This part searches for a value of the pressure that brings the volume per atom of LiScS2 (R-3m) to 16.3 Å³. Results within 0.1 Å³ count as a match. The method is PBEsol, and the program is GPAW. Runs are possible only at the following settings: 0, 2, 4 and 8 GPa.

The first run, at 0 GPa, gives 17.3 Å³.

So far the result is too high. Since pressure lowers the volume per atom, the next setting should be 4 GPa. The run with 4 GPa gives 16.3 Å³. This result is within the tolerance of the target. The search ends here.